### Finding the biaxial strain in the (0001) plane for a target c-axis phonon-limited resistivity at 300 K in Lu (hcp)

For Lu (hcp), the c-axis phonon-limited resistivity at 300 K depends on the biaxial strain in the (0001) plane. This search finds the biaxial strain in the (0001) plane that gives a c-axis phonon-limited resistivity at 300 K of 22.47 μΩ cm, within 0.08 μΩ cm. The calculations are done with PBEsol in the unnamed code. The available settings are limited to 0, +1, +2 and +3 %.

The search starts at 0 %. The result is 24.76 μΩ cm. An extreme setting was used first. Its result is too high. This leaves the settings on one side only. The workflow selects +1 % from them and obtains 23.26 μΩ cm. The change moved the value toward the target without reaching it. The next run continues in the same direction, at +2 %. It gives 22.72 μΩ cm. The last step went in the right direction but not far enough. The next run goes further, to +3 %. It gives 22.33 μΩ cm. The target of 22.47 μΩ cm lies between the results for +2 % and +3 %. These two settings are neighbours in the available range. Neither result is within the tolerance. The closest is +3 %, with 22.33 μΩ cm. A straight line between the two results reaches the target at about +2.6 %.